The search covers 10 crystals that contain gadolinium. The goal is a maximum zone-centre phonon frequency without LO shift of 111 cm⁻¹, within 10 cm⁻¹. One by one, candidates get a PBEsol calculation in VASP 6.6.1. The mean nearest-neighbour distance of every candidate is already known from earlier calculations. Here they are.

| candidate | structure | mean nearest-neighbour distance (Å) |
|---|---|---|
| Gd2TeO2 | I4/mmm | 2.490 |
| GdN | zinc blende | 2.285 |
| GdCd | CsCl type | 3.216 |
| GdPtSb | half-Heusler | 2.844 |
| GdS | zinc blende | 2.663 |
| LiGd | CsCl type | 3.192 |
| Gd3InN | Pm-3m | 2.607 |
| Gd2SO2 | I4/mmm | 2.423 |
| GdSn3 | Cu3Au type | 3.285 |
| GdCu | CsCl type | 2.984 |

The choice follows a trend seen in earlier results for crystals that contain gadolinium. In these crystals, the maximum zone-centre phonon frequency without LO shift mostly falls as the mean nearest-neighbour distance rises. A larger mean nearest-neighbour distance usually means a lower maximum zone-centre phonon frequency without LO shift.

The search begins with GdN. The calculation gives 418 cm⁻¹.

To bring the value down, we need a larger mean nearest-neighbour distance. GdCu has 2.984 Å and gives 132 cm⁻¹.

Too high. GdCd has a larger mean nearest-neighbour distance, namely 3.216 Å, so it comes next. It gives 112 cm⁻¹.

This crystal is the one that was sought, and the search stops.